### Finding the right share of Ba replaced by Sr for a chosen density in Ba3TiMoO8 (R3m)

We look for the share of Ba replaced by Sr that gives Ba3TiMoO8 (R3m) a density of 4.7 g/cm³, within 0.1 g/cm³. Each run is a PET-MAD-S 1.6 calculation in UPET. Runs were possible at a fixed set of settings only. These were 0, 33.3, 66.7 and 100 %.

We start at 100 %. The result is 4.5 g/cm³. The search began at an extreme setting. The result came out too low. Only settings on one side can raise it, so 33.3 % is next. The new value is 4.9 g/cm³. Fitting a straight line to the last two runs gives about 67 %. So the next run is at 66.7 %. It gives 4.7 g/cm³. The target is reached, and the search ends after three runs.